Using PBEsol in GPAW 26.7.0, we look for the biaxial strain in the (100) plane that brings the volume per atom of Cs2GeSnBr6 (P4/m) to 36.226 Å³, with a tolerance of 0.040 Å³. The available settings are limited to 0, +0.8, +1.6 and +2.4 %.

The first run, at 0 %, gives 35.339 Å³. Our current value is too low, and stretching a crystal usually gives it more volume. The search therefore moves to +1.6 %, which gives 35.936 Å³. From a straight line through the previous two runs, the estimate is about +2.38 %. The next run is at +2.4 %, as near to it as we can get, giving 36.224 Å³. That is within the tolerance, so the search ends here.